Target: an ionisation energy of 8.4 eV, within 0.2 eV. Candidates: 12 films with (010) faces. Method: PBEsol in VASP, one candidate per run.

The mean nearest-neighbour distance of the candidates, from earlier calculations, is listed below.

| candidate | crystal structure | film | mean nearest-neighbour distance (Å) |
|---|---|---|---|
| Al2In3As4N(010) | R3m | 8.1 Å | 2.381 |
| SnSiO4(010) | Pc | 5.3 Å | 1.691 |
| AlIn2N3(010) | Imm2 | 20.3 Å | 1.975 |
| Al2GaInP4(010) | Cm | 7.9 Å | 2.359 |
| ScAl2InN4(010) | – | 12 Å, Sc at the surface | 1.947 |
| CsPbI3(010) | Pnma | 4.8 Å | 3.133 |
| AlIn2Sb3(010) | Imm2 | 6.8 Å | 2.745 |
| BiSbTe4(010) | C2/m | 4.6 Å | 2.811 |
| Cd4Te2SeS(010) | Cm | 4.4 Å | 2.565 |
| Li2TiO3(010) | C2/c | 8.6 Å | 1.896 |
| ZrGeO4(010) | P2_1/c | 7.0 Å | 1.872 |
| LiInF4(010) | Pbcn | 5.9 Å | 1.919 |

This trend holds for films with (010) faces in earlier results: a larger mean nearest-neighbour distance mostly means a lower ionisation energy. It guides the next choice.

We start with Cd4Te2SeS(010). It gives 5.6 eV.

Below the target, the search moves to a smaller mean nearest-neighbour distance and takes ZrGeO4(010) (1.872 Å). This gives 7.4 eV.

Since the value is too low, we try SnSiO4(010). Its mean nearest-neighbour distance of 1.691 Å is smaller. The result is 8.3 eV.

It meets the target within the tolerance. The search ends after three runs.